### Looking for the biaxial strain in the (100) plane that gives TaMo (Cmmm) the wanted volume per atom

Looking for the biaxial strain in the (100) plane that puts the volume per atom of TaMo (Cmmm) at 17.162 Å³ to within 0.020 Å³, using PET-OMat-S calculations in UPET. The available settings are limited to 0, +0.75, +1.5 and +2.25 %, and the answer must be sought among these.

The first run, at 0 %, gives 16.912 Å³. +0.75 % is the next setting to try, since the current value is too low and stretching a crystal usually gives it more volume. It comes out at 17.041 Å³.

The linear estimate says about +1.45 %. We ran the nearest available setting, +1.5 %, and got 17.175 Å³. Close enough to 17.162 Å³, so we're done.